Using PBEsol in the unnamed plane-wave code, we look for the pressure at which the volume per atom of NiAs (NiAs type) equals 13.837 Å³ to within 0.050 Å³. Keep in mind that calculations are available only at 0, 5, 10 and 15 GPa, so the answer has to be one of these settings.

We start at 10 GPa and obtain 13.091 Å³. So far the result is too low. Recall that pressure lowers the volume per atom. Following that, we try 0 GPa next and obtain 13.862 Å³. This meets the target of 13.837 Å³ within the tolerance, so no further runs are needed.